The aim is to find the pressure at which Si5C7 (Amm2) has a volume per atom of 12.747 Å³ (tolerance 0.040 Å³). Calculations were run with rev-vdW-DF2 in VASP. The available settings are limited to 0, 0.5, 1, 1.5 and 2 GPa.

The search begins at 1.5 GPa, which yields 12.578 Å³. The current value is too low, and pressure lowers the volume per atom. The search therefore continued with 0.5 GPa, which produced 12.980 Å³. The last two runs, joined by a straight line, point to about 1.08 GPa. Taking the nearest available setting, 1 GPa, gives 12.768 Å³. The result falls within the tolerance, which completes the search.